## Search among crystals of four elements for a target band gap

The aim is to find, among 8 crystals of four elements, one with a band gap of 3.2 eV within 0.1 eV. Candidates are calculated one at a time with WC in Quantum ESPRESSO. Before these calculations, the structures were relaxed with PBE, which is not the method used here. The table below gives the known mean atomic mass of every candidate.

```
candidate   structure  mean atomic mass (u)
LuGa2InO6          Cm                 52.52
LaLuAl2O6      P4/mmm                 46.38
Mg2CdSn2S5     I4/mmm                 55.87
LiScAs2O7          C2                 28.52
LaYSc2O6           Pm                 41.37
K2Au2I3F3        Fmm2                 90.98
Ba2ScBiO6      P4/mmm                 62.46
Ga2InAsP2       I-4m2                 65.19
```

The choice is guided by earlier results for crystals of four elements: in these, a higher mean atomic mass mostly accompanies a smaller band gap.

First, K2Au2I3F3 is calculated, giving 0.3 eV. Since the result is too low, Mg2CdSn2S5 is chosen next for its lower mean atomic mass of 55.87 u. The result is 0.0 eV. Contrary to expectation, the result for Mg2CdSn2S5 moved away from the target. This shows that the mean atomic mass alone is not decisive. The search proceeds. As the value is below the target, LiScAs2O7 is tried next, having a lower mean atomic mass (28.52 u). It yields 3.5 eV. The value lies above the target. The next candidate has a higher mean atomic mass: LaYSc2O6, at 41.37 u, which gives 3.2 eV. The target is met by LaYSc2O6, with a value of 3.2 eV.